**Setting pressure to obtain a target lattice parameter a for ZrMo3N4 (P-3m1)**

This search looked for the pressure that brought the lattice parameter a of ZrMo3N4 (P-3m1) to 2.8599 Å, with a tolerance of 0.0020 Å, using PBEsol in the unnamed plane-wave code. Runs were possible only at the following settings: 0, 3, 6, 9 and 12 GPa.

The search began at 0 GPa, which gave 2.8780 Å. Because pressure usually shortens the lattice parameters, a result that was too high indicated which side to search next. The workflow ran 6 GPa and obtained 2.8591 Å. With the result within the tolerance around the target of 2.8599 Å, the search was complete after two runs. The runs, interpolated, gave about 5.75 GPa as the setting for exactly 2.8599 Å.